Screening crystals of space group P-3m1 for a given volume per atom

Among 12 crystals of space group P-3m1, a crystal with a volume per atom of 11.25 Å³ is sought, with a tolerance of 0.20 Å³. Each candidate is calculated in turn, using EAM in LAMMPS.

The following table lists the mean atomic mass, which is known for every candidate.

| candidate | mean atomic mass (u) |
|---|---|
| Fe3Co2Pd | 65 |
| Ni2Pt | 104 |
| FeCo3 | 58 |
| Fe3Co2Ni | 57 |
| Ti4W5 | 123 |
| Fe3Co2Pt | 80 |
| TiTa | 114 |
| Cu9Au2Pt | 97 |
| AlCu2Pt | 87 |
| Fe2Pd | 73 |
| Fe8Ni3Pt | 68 |
| Fe5Pd | 64 |

Earlier results for crystals of space group P-3m1 point to a relation between mean atomic mass and volume per atom. A higher mean atomic mass mostly comes with a larger volume per atom. The search is guided by this relation.

Beginning with Fe3Co2Pt, the calculated volume per atom is 11.47 Å³.

Since the result lies above the target, a crystal with a lower mean atomic mass is taken next: Fe2Pd, at 73 u, which gives 12.89 Å³.

The result for Fe2Pd runs against the expected trend. Thus the mean atomic mass is not the only factor. Since the result is too high, Fe3Co2Ni is chosen next for its lower mean atomic mass of 57 u. It yields 11.42 Å³.

This value is within the tolerance. The search thus ends after three runs with this crystal.